Search for a given minimum direct gap among crystals that contain selenium

Among 13 crystals that contain selenium, one is sought whose minimum direct gap equals 0.904 eV, to within 0.100 eV. Candidates are calculated one after another with HLE17, using VASP. Structural relaxation preceded these calculations and was performed with r2SCAN. The candidates and their known values of the mean atomic mass are presented in the following table.

| candidate | structure | mean atomic mass (u) |
|---|---|---|
| InTlSe2 | R3m | 119 |
| ZnCdSe2 | P3m1 | 84 |
| GeSe2 | P3_121 | 77 |
| ZnGaAgSe3 | Cm | 80 |
| Sr2CaSe3 | P-3m1 | 75 |
| CdAg2SnSe4 | I-42m | 95 |
| Ca2MgSe3 | P-3m1 | 57 |
| MgCdSe2 | P-4m2 | 74 |
| CdAg2SiSe4 | I-42m | 84 |
| SiSe2 | C222_1 | 62 |
| GaInSe2 | R3m | 86 |
| Mg2GaCuSe4 | I-42m | 62 |
| Mg2GaAgSe4 | I-42m | 68 |

Prior results for crystals that contain selenium suggest that the minimum direct gap is mostly smaller where the mean atomic mass is higher, and the search makes use of this relation.

The initial candidate, Mg2GaAgSe4, gives a value of 2.318 eV. Since the value exceeds the target, the search turns to a crystal with a higher mean atomic mass, namely CdAg2SnSe4 (95 u). The result is 0.548 eV. Joining the last two results by a straight line indicates a mean atomic mass of roughly 90 u for the target. The nearest remaining candidate is GaInSe2 (86 u), which gives 0.872 eV. This crystal thus satisfies the condition of the search, which ends here.